**Finding the share of Zn replaced by Hg at which ZnTe (zinc blende) reaches a target mean nearest-neighbour distance**

Calculations with TM in VASP 6.6.1 were used to determine the share of Zn replaced by Hg at which ZnTe (zinc blende) attains a mean nearest-neighbour distance of 2.658 Å, within 0.010 Å. Only the settings 0, 25, 50, 75 and 100 % are accessible in the present set of runs.

Our initial setting of 50 % gives 2.686 Å. The value exceeds the target, and with a single run the direction is unknown. At 25 %, a second calculation gives 2.659 Å. The result agrees with the target of 2.658 Å within the tolerance, so the search stopped here.